Target: a mean nearest-neighbour distance of 2.7332 Å within 0.0100 Å, among 12 crystals that contain copper. Each candidate was calculated individually with LDA using VASP 6.6.1.

Known values of the mean atomic mass for the candidates are as follows.

\begin{tabular}{lrr}
\hline
candidate & structure & mean atomic mass (u) \\
\hline
Co4CuAg3 & P-6m2 & 78 \\
HfZnCu2Se4 & I-4 & 86 \\
TaCu & WC type & 122 \\
CuPt2 & I4/mmm & 151 \\
TiCu & WC type & 56 \\
Al8Ni6CuPt & Pmmm & 52 \\
YCu4Pt & F-43m & 90 \\
CuRh & Cmmm & 83 \\
NiCu & P4/mmm & 61 \\
TaCuWMo3 & R3m & 119 \\
Cu2ZnSnS4 & I-42m & 55 \\
Cu2SnS3 & Cc & 57 \\
\hline
\end{tabular}

Within crystals that contain copper, earlier results link a higher mean atomic mass to a larger mean nearest-neighbour distance in most cases. The candidates were chosen on this basis. For CuRh, the first candidate, the calculated mean nearest-neighbour distance is 2.5208 Å. The result is too low. The next candidate, TaCu, has a higher mean atomic mass (122 u) and gives 2.7372 Å. The result matches the target of 2.7332 Å within the tolerance, so this is the crystal sought.